The aim was to find which of 13 crystals that contain tin had a density of 11.4 g/cm³, within 0.2 g/cm³. The density was calculated for one candidate at a time with PBE in VASP.

Each candidate's mean atomic mass, known beforehand, is given in the table below.

```
candidate,structure,mean atomic mass (u)
BaCdSn2O6,R3,58
Sr2RuSnO6,I4/m,49
HfSnS4,P2_1/c,71
SiGeSn,Pm,73
Mg3SiSn2N6,P31m,35
CuSn,NiAs type,91
AuSn2,Pbca,145
SnPbTeS,Pm,121
Ba4HfSn3O12,Im-3m,64
KSn2Cl5,I4/mcm,57
Ge7Sn5,P3,92
Y2MgAu2Sn,P3m1,119
InAu2PdSn,P3m1,147
```

Previous results for crystals that contain tin indicated that the density mostly rose with the mean atomic mass, those with a higher mean atomic mass having a higher density. The search followed this.

The calculation for CuSn, taken first, gave 7.8 g/cm³. This was too low, so a crystal with a higher mean atomic mass came next: InAu2PdSn, whose mean atomic mass was 147 u. It gave 11.3 g/cm³. Its result matched 11.4 g/cm³ within the tolerance, which made it the crystal looked for.